At which strain along [100] under uniaxial stress does the minimum optical phonon frequency of TiSi (Cmmm) attain 149.0 cm⁻¹, within a tolerance of 2.0 cm⁻¹? This question is addressed by PBE calculations in the unnamed plane-wave code. Calculations could be carried out only at -2, -1, 0, +1 and +2 %.

The search starts at 0 % and returns 130.1 cm⁻¹. Because the value is too low and one run alone does not reveal which way to proceed, a second calculation at -1 % is carried out. It returns 120.7 cm⁻¹. From a linear estimate through the last two points, the target is expected near +2.0 %. We therefore run at +2 %, the closest available setting, and obtain 148.7 cm⁻¹. At +2 %, the result of 148.7 cm⁻¹ satisfies the target of 149.0 cm⁻¹, concluding the search after three runs.